A crystal with a wanted electron affinity among films with (101) faces that contain selenium

Problem: which of 11 films with (101) faces that contain selenium has an electron affinity of 4.889 eV, within 0.100 eV? The electron affinity is calculated for one candidate at a time with PBEsol in VASP. From earlier calculations we already have the band gap for every candidate:

```
candidate         crystal structure                     film  band gap (eV)
Hf3Se2O4(101)                     –   9 Å, Se at the surface           1.31
Na4SeS(101)                  P4/mmm                    3.8 Å           2.19
Pt3SeS2(101)                      –   9 Å, Se at the surface           0.15
In2CdSe4(101)                 I-42m                   15.5 Å           0.84
Gd2SeO2(101)                 I4/mmm                   10.9 Å           1.52
SrAlGaSe4(101)               P4/nbm                   12.0 Å           1.83
Bi2SeO2(101)                 I4/mmm                    7.4 Å           1.69
Sc2BiSeBrO3(101)                  –   7 Å, Se at the surface           2.58
InTlSe2(101)                 I4/mcm                    7.8 Å           1.31
Ti2SeO3(101)                      –  10 Å, Se at the surface           0.87
ZnIn2Se4(101)                 I-42m                   10.2 Å           1.06
```

Here we rely on earlier results for films with (101) faces that contain selenium, in which a larger band gap mostly goes together with a smaller electron affinity.

1. We begin with Sc2BiSeBrO3(101) and obtain 3.689 eV.
2. As the value falls short of the target, the next candidate should have a smaller band gap. This is SrAlGaSe4(101), at 1.83 eV, which gives 3.926 eV.
3. Too low, then. Next is Hf3Se2O4(101), whose band gap of 1.31 eV is smaller, and it yields 4.519 eV.
4. By a straight line through the two latest results, the target lies near a band gap of 0.99 eV. Trying ZnIn2Se4(101) (1.06 eV) gives 4.665 eV.
5. The last two results, joined by a straight line, point to a band gap of about 0.68 eV. Nearest among those left is In2CdSe4(101) (0.84 eV), which yields 4.866 eV.

Since this crystal meets the target, the search is complete after five runs.